### Choosing the biaxial strain in the (100) plane for a wanted in-plane stress of Al2Ru (Fddd)

Target: an in-plane stress of 3.8 GPa for Al2Ru (Fddd), within 0.4 GPa. The biaxial strain in the (100) plane is varied in r2SCAN runs with the unnamed code. Calculations can be done at -1, -0.5, +0.5 and +1 % and at no other settings.

Starting at -1 % gives -4.3 GPa. Because more stretching needs more tensile stress, a value that is too low points to -0.5 % as the next setting. It gives -2.1 GPa. From the last two runs, a straight line points to about +0.84 %. Running at the nearest setting, +1 %, gives 4.0 GPa. That is close enough to the target of 3.8 GPa, and the search stops after three runs.